The aim is to find, among 14 crystals of two elements, a crystal whose volume per atom is within 0.7 Å³ of 40.3 Å³. Each candidate is calculated in turn with PBE+D3(BJ) in VASP. The known mean atomic mass of the candidates is as follows:

| candidate | mean atomic mass (u) |
|---|---|
| MgH2 (P4_2/mnm) | 9 |
| EuS (rock salt) | 92 |
| SnSe2 (Amm2) | 92 |
| SiC (zinc blende) | 20 |
| ZrO2 (P4_2/nmc) | 41 |
| SiO2 (P3_221) | 20 |
| HoSe (rock salt) | 122 |
| H4C5 (P2_1/c) | 7 |
| HBr (Cmc2_1) | 40 |
| TiN (rock salt) | 31 |
| HgI2 (P4_2/nmc) | 151 |
| InSb3 (P4bm) | 120 |
| CuAu (P4/mmm) | 130 |
| RuP (Pnma) | 66 |

Among crystals of two elements, a higher mean atomic mass has mostly gone with a larger volume per atom in earlier results. The choice is guided by this.

For the first candidate, EuS, the volume per atom is 23.8 Å³.

The value falls short of the target, so CuAu, with a higher mean atomic mass of 130 u, comes next and gives 14.3 Å³.

Contrary to the rule of thumb, the result moved away from the target with CuAu. Factors other than the mean atomic mass play a role, and we go on. Being too low, the result calls for a higher mean atomic mass. HgI2, with 151 u, gives 40.2 Å³.

This crystal matches the target of 40.3 Å³ within tolerance and is the one sought, found after three runs.